## Searching crystals that contain tungsten for a chosen longitudinal speed of sound

Our task is to find a crystal. It should have a longitudinal speed of sound of 5.8 km/s, within 0.1 km/s. The candidates are 13 crystals that contain tungsten, and we calculate them one by one with LDA in the unnamed plane-wave code.

Before we start, let us look at what is known. Earlier calculations provide the volume per atom of each candidate. The table lists them.

| candidate | structure | volume per atom (Å³) |
|---|---|---|
| WMoO4 | Cmmm | 10.7 |
| WSiGe | Cmme | 13.9 |
| WSi2 | I4/mmm | 13.1 |
| HfWO4 | Cmmm | 11.6 |
| WMo | CsCl type | 15.2 |
| HfWN2 | P-6m2 | 10.6 |
| W3Mo5N8 | Pmm2 | 9.7 |
| WMo2Sn6 | C222 | 18.7 |
| WO3 | ReO3 type | 13.5 |
| W2MoSn6 | C222 | 18.7 |
| Ca2WMoO8 | I-4 | 12.2 |
| Ta2WN3 | R32 | 10.2 |
| WMo | Cmme | 15.2 |

The volume per atom is a good guide here. For crystals that contain tungsten, earlier results show that a larger volume per atom mostly means a lower longitudinal speed of sound. We choose candidates with this in mind. Our first choice is WO3. For it we obtain 7.9 km/s. The value lies above the target. The next candidate should have a larger volume per atom. W2MoSn6 has 18.7 Å³, and it gives 4.7 km/s. The value lies below the target. The next candidate should have a smaller volume per atom. WMo (CsCl type) has 15.2 Å³, and it gives 5.8 km/s. That is a match. The crystal meets the target of 5.8 km/s, and the search ends after three runs.